## Target density for ZnInNiSb (P3m1): scan of biaxial strain in the (0001) plane

At which biaxial strain in the (0001) plane does the density of ZnInNiSb (P3m1) reach 7.36 g/cm³ within 0.01 g/cm³? Determined by calculations with SevenNet-l3i5 in SevenNet. Calculations can be run at 0, +0.5, +1 and +1.5 % and at no other settings.

First run at 0 % gives 7.51 g/cm³. As stretching a crystal usually lowers its density, a value that is too high points to +0.5 %. That run gives 7.46 g/cm³. By a straight line through the last two runs, the target lies at about +1.50 %. Run at +1.5 %, the nearest available: 7.36 g/cm³. That matches 7.36 g/cm³ within tolerance, and the search stops here, after three runs.

The runs described above, in order:

| strain (%) | density (g/cm³) |
|---|---|
| 0 | 7.51 |
| 0.5 | 7.46 |
| 1.5 | 7.36 |